## Maximum zone-centre phonon frequency without LO shift of Al3SbAs2 (P3m1) as a function of biaxial strain in the (0001) plane

We want the biaxial strain in the (0001) plane at which Al3SbAs2 (P3m1) has a maximum zone-centre phonon frequency without LO shift of 382.0 cm⁻¹, with a tolerance of 0.5 cm⁻¹. Each run is an r2SCAN calculation in VASP 6.6.1. For this question, the set of allowed settings is fixed: -1, -0.5, 0, +0.5 and +1 %.

At -1 %, the first run gives 384.9 cm⁻¹. The result of the first run, made at the edge of the range of settings, was above the target. This leaves settings on one side only. Of these, 0 % is run next, with the result 379.7 cm⁻¹. The linear estimate from the last two runs is about -0.44 %. At -0.5 %, the nearest available setting, the result is 382.2 cm⁻¹. This result is within the tolerance, and the search ends after three runs.

All runs from this section are collected in the following table, in the order they were carried out.

\begin{tabular}{lr}
\hline
strain (\%) & max. phonon at Γ, no LO shift (cm⁻¹) \\
\hline
-1 & 384.9 \\
0 & 379.7 \\
-0.5 & 382.2 \\
\hline
\end{tabular}